**Band gap of KLaHfTiO6 (F-43m) as a function of pressure**

At which pressure does the band gap of KLaHfTiO6 (F-43m) reach 2.40 eV, within 0.01 eV? We answer this with PBEsol calculations in VASP 6.6.1. Calculations are available only at 0, 3, 6, 9 and 12 GPa.

The run at 0 GPa returns 2.36 eV. Since the first run used an end setting and fell short, the remaining candidates lie on one side only. The next run, at 6 GPa, gives 2.43 eV. A straight line through the last two runs reaches the target at about 3.4 GPa. The nearest available setting, 3 GPa, gives 2.40 eV. With this result within tolerance, the search for 2.40 eV ends.